Task: find the thickness of a film with (010) faces that brings the ionisation energy of Ga4As3P (Cm) to 5.001 eV. The result may deviate by 0.020 eV. We compute with PBE in Quantum ESPRESSO 7.5. The search is limited to the settings 4, 6, 8 and 10.1 Å.

First run: at 4 Å, the value is 5.305 eV. An extreme setting was tried first. The value there is too high. Only one direction is left open. Setting 6 Å is run next. It yields 5.099 eV. The step helped, but not enough. We continue to 8 Å. This gives 5.052 eV. The last step went the right way but not far enough. So the next run is at 10.1 Å, further on. It gives 5.003 eV. The target of 5.001 eV is met within the tolerance. The search stops here.